Problem: at which biaxial strain in the (110) plane does the density of CdTe (rock salt) reach 7.003 g/cm³, within 0.010 g/cm³? Calculations with HSE06 in VASP answer this. Runs can be carried out at -1.5, -0.75, 0, +0.75 and +1.5 % and at no other setting.

At 0 %, the first run yields 7.115 g/cm³. The value so far is too high. Since stretching a crystal usually lowers its density, the next run uses +0.75 %. It gives 7.059 g/cm³.

From the last two runs, a straight line puts the target near +1.50 %. Taking the closest setting, +1.5 %, gives 7.000 g/cm³. This meets the target 7.003 g/cm³ within the tolerance. The search ends, having taken three runs.